## Screening crystals of space group R3m that contain tellurium for a given mean nearest-neighbour distance

Which of the 15 crystals of space group R3m that contain tellurium has a mean nearest-neighbour distance within 0.04 Å of 2.85 Å? I calculated the candidates in turn with rev-vdW-DF2, using VASP 6.6.1.

Each candidate's mean atomic mass, which was available beforehand, is given below.

| candidate | mean atomic mass (u) |
|---|---|
| B2TeC | 40.3 |
| CuPbTeS | 107.6 |
| HgSnTeSe | 131.5 |
| In2PbTe2S2 | 108.0 |
| Sb2TeO2 | 80.6 |
| MnGe2Te4 | 101.5 |
| Ga2TeS | 74.8 |
| InTe | 121.2 |
| GeSnPbTe4 | 129.8 |
| Sc2Ge2Te4S | 86.4 |
| Ta4TeS7 | 89.7 |
| MnPtTeS | 102.4 |
| ScBiSb2Te6 | 126.3 |
| BePbTeS | 94.0 |
| BeSnTeC | 66.8 |

The choice of the next candidate is guided by earlier results for crystals of space group R3m that contain tellurium, in which a higher mean atomic mass mostly coincided with a larger mean nearest-neighbour distance.

For the first candidate, B2TeC, the mean nearest-neighbour distance comes out as 1.79 Å. That is too low, so the next candidate should have a higher mean atomic mass: InTe, at 121.2 u. It gave 2.84 Å. That matches the target of 2.85 Å, so this crystal is the one looked for.